## Crystals that contain zinc: matching a target elastic constant C13

Among 10 crystals that contain zinc, one with an elastic constant C13 of 106.3 GPa is sought. The tolerance is 1.0 GPa. Candidates are calculated one after the other with PET-OMAD-S in UPET.

Each candidate already has a calculated volume per atom. The values are as follows.

```json
[
  {"candidate": "ZnO", "structure": "wurtzite", "volume per atom (Å³)": 11.809},
  {"candidate": "Zn2CdSe2S", "structure": "I-4m2", "volume per atom (Å³)": 23.015},
  {"candidate": "ZnAl4As4S", "structure": "R3m", "volume per atom (Å³)": 22.220},
  {"candidate": "Cu2ZnSnS4", "structure": "I-42m", "volume per atom (Å³)": 19.392},
  {"candidate": "Zn5CdSe6", "structure": "P3m1", "volume per atom (Å³)": 23.284},
  {"candidate": "Zn2TeS", "structure": "P-4m2", "volume per atom (Å³)": 23.371},
  {"candidate": "Zn2CdHgTe4", "structure": "R3m", "volume per atom (Å³)": 31.166},
  {"candidate": "ZnSnAsP", "structure": "R3m", "volume per atom (Å³)": 23.613},
  {"candidate": "ZnBeHgTe3", "structure": "P3m1", "volume per atom (Å³)": 28.037},
  {"candidate": "KZnP", "structure": "P6_3/mmc", "volume per atom (Å³)": 23.728}
]
```

Among crystals that contain zinc, a larger volume per atom mostly goes with a lower elastic constant C13. Earlier results show this. The choice of candidate follows from it.

The opening candidate is ZnSnAsP, with a result of 34.5 GPa. That is too low. The next candidate has a smaller volume per atom. It is ZnO, with a volume per atom of 11.809 Å³. It gives 106.6 GPa. This crystal is the one sought. The search ends.